At which strain along [0001] under uniaxial stress does the minimum direct gap of Y2SeO2 (P-3m1) reach 3.291 eV, within 0.010 eV? We answer this with LAK calculations in VASP 6.6.1. Calculations can be done at -2, -1, 0, +1 and +2 % only.

The first run, at +2 %, gives 2.991 eV.
The first run was at an end of the available range, and the result came out too low. This leaves settings on one side only. The next choice is 0 %, which gives 3.145 eV.
A linear estimate from the last two runs puts the target near -1.9 %. We run at -2 %, the closest setting, and get 3.286 eV.
This lies within the tolerance. The search stops here, after three runs.